The aim was a density of 3.34 g/cm³ for LiCoF4 (P2_1/c), with a tolerance of 0.01 g/cm³, reached by varying the strain along [100] under uniaxial stress. All runs were done in MACE 0.3.16 at the MACE-MPA-0 level. Runs were available for -2, -1, 0, +1 and +2 %, and only for these.

Starting at -1 %, the calculation returned 3.38 g/cm³. The value so far was too high. Because stretching a crystal usually lowers its density, the next run used 0 %, which gave 3.36 g/cm³.

The straight line through the last two points crossed the target at about +1.0 %. At +1 %, the nearest setting, the result was 3.34 g/cm³. This was within the tolerance, and the search ended after three runs.